Searching crystals that contain cadmium for a target formation energy

The aim is to find, among 13 crystals that contain cadmium, one with a formation energy of -0.52 eV/atom, within a tolerance of 0.05 eV/atom. The calculations use PBEsol in VASP and are done one candidate at a time.

For all candidates the mean atomic mass is already known. It is listed here.

| candidate | structure | mean atomic mass (u) |
|---|---|---|
| MgCd2Pb | P6_3/mmc | 114 |
| Zn2Cd3S5 | I4/mmm | 63 |
| ZnCdO2 | Pmmm | 52 |
| CdCuSn2O6 | R3 | 51 |
| Zn2CdHg3S6 | P3m1 | 86 |
| Cd4Hg2Te5Se | P3m1 | 131 |
| CdSiP2 | R3m | 51 |
| Cd2TeSe | Pmn2_1 | 108 |
| Al2CdTe2Se2 | P1 | 83 |
| AlCdNO | Pmc2_1 | 42 |
| Cd4Ni | Im-3m | 102 |
| Ga4CdSnO8 | F-43m | 46 |
| Zn3CdSeS3 | Pm | 60 |

Earlier results for crystals that contain cadmium show that those with a higher mean atomic mass mostly have a higher formation energy. This guides the choice of the next candidate. First we calculate Ga4CdSnO8, which gives -1.67 eV/atom. The value lies below the target. The next candidate, Cd2TeSe, has a higher mean atomic mass of 108 u and yields -0.45 eV/atom. The last two results, joined by a straight line, suggest a mean atomic mass of about 104 u. Among those left, Cd4Ni (102 u) is closest. The result is 0.02 eV/atom. The result for Cd4Ni moved away from the target, against the rule of thumb, so the mean atomic mass is not all that counts. The search continues. Since the result exceeds the target, the next choice is Al2CdTe2Se2, whose mean atomic mass of 83 u is lower. It yields -0.54 eV/atom. That matches the target of -0.52 eV/atom, so this crystal is the one sought.